Which of 14 films with (100) faces has a work function of 4.351 eV, within 0.050 eV? We calculate the work function for one candidate at a time, with r2SCAN in the unnamed code.

We start from the mean nearest-neighbour distance values of the candidates, which come from earlier calculations:

| candidate | crystal structure | film | mean nearest-neighbour distance (Å) |
|---|---|---|---|
| ThPt2B2C(100) | I4/mmm | 5.7 Å | 1.909 |
| YPd2Ge2(100) | I4/mmm | 4.2 Å | 2.537 |
| Nb8Sn(100) | I4/mmm | 9.8 Å | 2.735 |
| Al4CoNiRu2(100) | I4/mmm | 6.2 Å | 2.480 |
| ThAu2Si2(100) | I4/mmm | 8.6 Å | 2.609 |
| Ni2PtRu3(100) | Pmma | 5.6 Å | 2.516 |
| Ta6Nb(100) | C2/m | 5.1 Å | 2.715 |
| LaMg4ScZn4(100) | – | 9 Å, Sc at the surface | 2.692 |
| BaPtSi3(100) | I4mm | 11.0 Å | 2.620 |
| LaMg2Zn2(100) | – | 9 Å, La at the surface | 2.733 |
| RuB2(100) | Pmmn | 10.0 Å | 1.898 |
| LaYMg4Zn4(100) | – | 9 Å, Y at the surface | 2.716 |
| ThOsSi3(100) | I4mm | 12.6 Å | 2.503 |
| Ca2CuCl2O2(100) | I4/mmm | 5.7 Å | 2.301 |

Earlier results for films with (100) faces show that those with a larger mean nearest-neighbour distance mostly have a smaller work function. We use this to guide the choice. Starting with Nb8Sn(100), we get a work function of 3.818 eV. This lies below the target. A crystal with a smaller mean nearest-neighbour distance comes next, namely Al4CoNiRu2(100) (2.480 Å), and the result is 4.884 eV. Fitting a straight line to the last two points suggests a mean nearest-neighbour distance of about 2.607 Å. The candidate closest to that is ThAu2Si2(100) (2.609 Å): 4.374 eV. So this is the crystal we wanted, found after three runs.